## The biaxial strain in the (111) plane that gives CsH (CsCl type) a chosen volume per atom

The aim is to find the biaxial strain in the (111) plane at which the volume per atom of CsH (CsCl type) reaches 26.3 Å³, within 0.1 Å³. Calculations with PBEsol in VASP answer this. The set of possible settings was limited to 0, +1, +2 and +3 %.

The starting point is 0 %. It gives 26.0 Å³.
The value obtained so far is too low. Since stretching a crystal usually gives it more volume, the search moves to +2 %. This run gives 26.6 Å³.
By a linear estimate, the target lies at roughly +1.0 %. The run is made at +1 %, the nearest available setting. It returns 26.3 Å³.
This value meets the target of 26.3 Å³ within the tolerance. The search is complete.